The target is a minimum direct gap of 2.60 eV for CdS (wurtzite), within 0.01 eV. We calculate with HLE16 in VASP to locate the strain along [0001] under uniaxial stress that gives it. A relaxation with r2SCAN precedes these calculations and fixes the structures. Runs are available at 0, +1, +2 and +3 % and at no other setting.

The search begins at 0 %, which gives 2.64 eV. The opening run at the edge of the range returns a value above the target. That leaves settings on one side only, and +2 % comes next, with a result of 2.56 eV. A straight line through the last two runs reaches the target at about +1.0 %. The nearest available setting, +1 %, gives 2.60 eV. With this the search reaches 2.60 eV within the tolerance and stops.

The table below lists every run described above, in the order we carry them out.

| strain (%) | minimum direct gap (eV) |
|---|---|
| 0 | 2.64 |
| 2 | 2.56 |
| 1 | 2.60 |